**Going through point defects in crystals that contain titanium to match a substitution energy**

Which of 12 point defects in crystals that contain titanium has a substitution energy of 1.73 eV, within 0.20 eV? To find out, we run PBEsol calculations in VASP 6.6.1, one candidate per run.

Earlier calculations have the distance to the site's neighbours for all the candidates, listed below.

```json
[
  {"candidate": "ZrTiN2", "crystal structure": "R-3m", "defect": "V-doped, cell of 28 atoms", "mean distance to neighbours (Å)": 2.147},
  {"candidate": "TiAl2", "crystal structure": "I4_1/amd", "defect": "Nb-doped, cell of 24 atoms", "mean distance to neighbours (Å)": 2.826},
  {"candidate": "Ti3Pd5", "crystal structure": "P4/mmm", "defect": "Sc-doped, cell of 32 atoms", "mean distance to neighbours (Å)": 2.920},
  {"candidate": "TiAl3", "crystal structure": "C2/m", "defect": "Mn-doped, cell of 24 atoms", "mean distance to neighbours (Å)": 2.767},
  {"candidate": "TiN", "crystal structure": "rock salt", "defect": "Sn-doped, cell of 32 atoms", "mean distance to neighbours (Å)": 2.144},
  {"candidate": "TiO2", "crystal structure": "P4_2/mnm", "defect": "N-doped, −1.2% biaxial strain in the (001) plane, cell of 24 atoms", "mean distance to neighbours (Å)": 1.972},
  {"candidate": "Ti4Si3Ge", "crystal structure": "Fmmm", "defect": "Ni-doped, cell of 32 atoms", "mean distance to neighbours (Å)": 2.683},
  {"candidate": "TiNbH4", "crystal structure": "R-3m", "defect": "Zr-doped, cell of 24 atoms", "mean distance to neighbours (Å)": 2.026},
  {"candidate": "Ti3GeC2", "crystal structure": "P6_3/mmc", "defect": "As-doped, cell of 48 atoms", "mean distance to neighbours (Å)": 2.890},
  {"candidate": "TiCo3", "crystal structure": "Cu3Au type", "defect": "Mo-doped, cell of 32 atoms", "mean distance to neighbours (Å)": 2.484},
  {"candidate": "HfTiN2", "crystal structure": "P4/mmm", "defect": "Zr-doped, cell of 32 atoms", "mean distance to neighbours (Å)": 2.211},
  {"candidate": "MgTiO3", "crystal structure": "R3c", "defect": "Ta-doped, cell of 40 atoms", "mean distance to neighbours (Å)": 1.917}
]
```

Earlier results for point defects in crystals that contain titanium show that those with a larger distance to the site's neighbours mostly have a lower substitution energy, so we use that to choose. First up is Mo-doped TiCo3, at 0.39 eV. This undershoots. The search turns to Zr-doped HfTiN2, whose distance to the site's neighbours is smaller at 2.211 Å. The result is 0.20 eV. That didn't go as expected. With Zr-doped HfTiN2 we landed further from the target, so clearly the distance to the site's neighbours isn't all that matters. To bring the value up toward the target, we try N-doped TiO2, with a smaller distance to the site's neighbours of 1.972 Å. The result is 5.02 eV. Drawing a straight line through these two points, the target falls near a distance to the site's neighbours of 2.135 Å. Closest among the remaining crystals is Sn-doped TiN (2.144 Å), which gives 6.59 eV. So Sn-doped TiN is a step the wrong way, which tells us there's more to this than the distance to the site's neighbours. To bring the value down, we go to a crystal with a larger distance to the site's neighbours: V-doped ZrTiN2, at 2.147 Å. This gives 1.61 eV. So the search is over, since this crystal is the one being looked for.